## The thickness of a film with (11-20) faces required for a chosen ionisation energy in GaInP2 (P3m1)

We wish to determine the thickness of a film with (11-20) faces for which GaInP2 (P3m1) has an ionisation energy of 5.7 eV, allowing a tolerance of 0.1 eV. Each trial is a calculation with PBEsol, carried out in Quantum ESPRESSO. The search is restricted to the settings at which runs can be performed, namely 4, 6, 8 and 10 Å.

The first run, at 6 Å, gives 5.5 eV. The result lies below the target. To learn in which direction to move, we make a second run at 8 Å and obtain 5.4 eV. The result moved away from the target. A run on the opposite side, at 4 Å, yields 5.7 eV. This value is close enough to 5.7 eV, and the search is complete after three runs.